We search 13 crystals of the NiAs type for a lattice parameter a of 3.835 Å, within 0.060 Å, using WC calculations in GPAW, one candidate after another.

The mean atomic mass of each candidate is already known and is listed below:

<table>
<tr><th>candidate</th><th>mean atomic mass (u)</th></tr>
<tr><td>PbTe</td><td>167.40</td></tr>
<tr><td>ZrN</td><td>52.62</td></tr>
<tr><td>GeC</td><td>42.32</td></tr>
<tr><td>AuSn</td><td>157.84</td></tr>
<tr><td>TaN</td><td>97.48</td></tr>
<tr><td>AgSn</td><td>113.29</td></tr>
<tr><td>AuBi</td><td>202.97</td></tr>
<tr><td>NbS</td><td>62.48</td></tr>
<tr><td>ScN</td><td>29.48</td></tr>
<tr><td>BeTe</td><td>68.31</td></tr>
<tr><td>AuSi</td><td>112.53</td></tr>
<tr><td>AlP</td><td>28.98</td></tr>
<tr><td>PdTe</td><td>117.01</td></tr>
</table>

The choice is guided by earlier results for crystals of the NiAs type, where a larger lattice parameter a is mostly found together with a higher mean atomic mass.

As a first candidate, AuSn gives 4.332 Å.

With the value above the target, AuSi is chosen for its lower mean atomic mass of 112.53 u. It yields 3.884 Å.

Here the search ends, since this is the crystal we wanted.